Matching a required minimum direct gap within crystals that contain tellurium

Among 15 crystals that contain tellurium, I looked for one with a minimum direct gap of 2.43 eV to within 0.20 eV, running G0W0@PBE in VASP on one candidate after the other. Before these calculations, the structures had been relaxed with r2SCAN. Every candidate has a known mean atomic mass, shown in the following table.

\begin{tabular}{lrr}
\hline
candidate & structure & mean atomic mass (u) \\
\hline
SnTe & P6\_3/mmc & 123.2 \\
BaTiTe3 & P3m1 & 113.6 \\
LaTlTe2 & R-3m & 149.6 \\
ZrTeH2O6 & R-3 & 31.7 \\
LaCuTeO & P4/nmm & 86.5 \\
KPTeH2O3 & Cm & 31.0 \\
YTlTe2 & I4/mcm & 137.1 \\
Mg3CdTeS3 & P3m1 & 51.1 \\
BeTe & zinc blende & 68.3 \\
AlInHgTe2S2 & C2 & 94.5 \\
GaTlTe2 & I4/mcm & 132.3 \\
Ge6Te5Se & Cm & 96.1 \\
CaTe & rock salt & 83.8 \\
BeTeO4 & I-4 & 33.4 \\
SrCaTe2 & P4/mmm & 95.7 \\
\hline
\end{tabular}

Earlier results for crystals that contain tellurium show that those with a higher mean atomic mass mostly have a smaller minimum direct gap. That guides the choice of the next candidate. Starting with BeTe, the calculated minimum direct gap is 4.69 eV. To bring the value down, the next candidate has a higher mean atomic mass: SnTe (123.2 u). The result is 0.63 eV. From the last two results, the linear estimate is a mean atomic mass of about 98.9 u. Among those left, Ge6Te5Se is nearest with 96.1 u. It gives 0.85 eV. Since the value falls short, a candidate with a lower mean atomic mass comes next. That is CaTe (83.8 u), which gives 4.11 eV. A linear estimate from the last two points places the target near a mean atomic mass of 90.1 u. The nearest candidate left is LaCuTeO (86.5 u), which gives 2.42 eV. That result is within the tolerance of the target, so this is the crystal the search was after.